Calculations with PET-OMAD-S in UPET are performed on one candidate at a time to find which of 12 crystals that contain vanadium has a bulk modulus of 273 GPa, within 6 GPa.

Earlier calculations provide the volume per atom for each candidate, as summarized below.

<table>
<tr><th>candidate</th><th>volume per atom (Å³)</th></tr>
<tr><td>Nb4VC5 (R-3m)</td><td>10.568</td></tr>
<tr><td>Nb3V3As2 (R32)</td><td>14.733</td></tr>
<tr><td>ZrVSi2 (Pmc2_1)</td><td>15.192</td></tr>
<tr><td>V3Al2WC2 (P3m1)</td><td>12.073</td></tr>
<tr><td>Ba2ScVN4 (P4mm)</td><td>15.863</td></tr>
<tr><td>HfVMoC2 (R3m)</td><td>11.777</td></tr>
<tr><td>YNbV5Sn6 (Cmm2)</td><td>18.468</td></tr>
<tr><td>VWC (Pmn2_1)</td><td>11.463</td></tr>
<tr><td>Nb2VC3 (P-3m1)</td><td>10.264</td></tr>
<tr><td>VW2 (Fmmm)</td><td>14.860</td></tr>
<tr><td>HfVSiGe (Cm)</td><td>15.547</td></tr>
<tr><td>VW3Si7Ge (I4mm)</td><td>13.371</td></tr>
</table>

Among crystals that contain vanadium, a larger volume per atom has been found in earlier results to go mostly with a lower bulk modulus, and the selection was guided accordingly. The search is begun with V3Al2WC2, giving 177 GPa. This result is too low, so a crystal with a smaller volume per atom is taken next: Nb2VC3, with a volume per atom of 10.264 Å³. It gives 283 GPa. A linear estimate from the two most recent results suggests a volume per atom of roughly 10.435 Å³. The closest candidate left is Nb4VC5, at 10.568 Å³, which yields 274 GPa. The target of 273 GPa is reached within the tolerance, and the search was completed after three runs with this crystal.